Selecting films that contain chromium by maximum atomic spin moment

This entry searches 8 films that contain chromium for a maximum atomic spin moment of 2.270 μB within 0.040 μB. Each candidate is calculated in turn with PBE in Quantum ESPRESSO. Earlier calculations give the mean nearest-neighbour distance of each candidate, listed below.

```json
[
  {"candidate": "NbCrO4(110)", "crystal structure": "I4_1md", "film": "7.0 Å", "mean nearest-neighbour distance (Å)": 1.9057},
  {"candidate": "Rb2KCrF6(110)", "crystal structure": "Fm-3m", "film": "9.5 Å", "mean nearest-neighbour distance (Å)": 2.1891},
  {"candidate": "CrSb(11-20)", "crystal structure": "NiAs type", "film": "8.0 Å", "mean nearest-neighbour distance (Å)": 2.6976},
  {"candidate": "CrTe(001)", "crystal structure": "rock salt", "film": "14.3 Å", "mean nearest-neighbour distance (Å)": 2.8177},
  {"candidate": "CrAs(010)", "crystal structure": "–", "film": "7 Å, As at the surface", "mean nearest-neighbour distance (Å)": 2.4685},
  {"candidate": "ZrCrRu2(110)", "crystal structure": "P4/mmm", "film": "4.5 Å", "mean nearest-neighbour distance (Å)": 2.5299},
  {"candidate": "VCrO4(110)", "crystal structure": "Cmcm", "film": "4.6 Å", "mean nearest-neighbour distance (Å)": 1.8025},
  {"candidate": "Cr2SbAs(010)", "crystal structure": "–", "film": "7 Å, Sb at the surface", "mean nearest-neighbour distance (Å)": 2.5181}
]
```

Among films that contain chromium, a larger mean nearest-neighbour distance has mostly gone with a larger maximum atomic spin moment in earlier results. The choice of the next candidate relies on this, within films that contain chromium only.

The search begins with CrSb(11-20), whose maximum atomic spin moment comes out at 3.238 μB. The next candidate, Rb2KCrF6(110), has a smaller mean nearest-neighbour distance of 2.1891 Å and gives 2.360 μB. Above target, so a smaller mean nearest-neighbour distance is needed. NbCrO4(110), at 1.9057 Å, gives 2.280 μB. With this result the crystal meets the target of 2.270 μB, after three runs in all.